**The volume per atom of crystals that contain lead and a search for a target value**

The task is to find which of 14 crystals that contain lead comes to a volume per atom of 27.5 Å³, allowing 0.7 Å³. The candidates are calculated with PBE in VASP 6.6.1, one at a time. The following table gives the mean atomic mass of all candidates, which is known beforehand.

```
candidate  structure  mean atomic mass (u)
PbO             Pmmn                   112
SnPb2O3       P4/nmm                    97
PbTe            P4mm                   167
GaCo3Pb        Pm-3m                    91
Pb2H       CdI2 type                   138
Si5Pb11C4         P1                   123
Cr2PbO3        P-4m2                    60
Pb2P          P4/nmm                   148
PbB         wurtzite                   109
Sn2PbS3           Cm                    90
PbB10         P6/mmm                    29
PbSe              P1                   143
Zn2Pb          P-3m1                   113
Zr2Pb2O3      I4/mmm                    92
```

Earlier results for crystals that contain lead show that those with a higher mean atomic mass mostly also have a larger volume per atom. This was used to guide the choice of candidates.

The first calculation is for PbB and gives 20.9 Å³.

Since the result is below the target, a crystal with a higher mean atomic mass is chosen next. This is Pb2P, whose mean atomic mass is 148 u, and it gives 27.6 Å³.

With this value inside the tolerance, this crystal is the one that was looked for.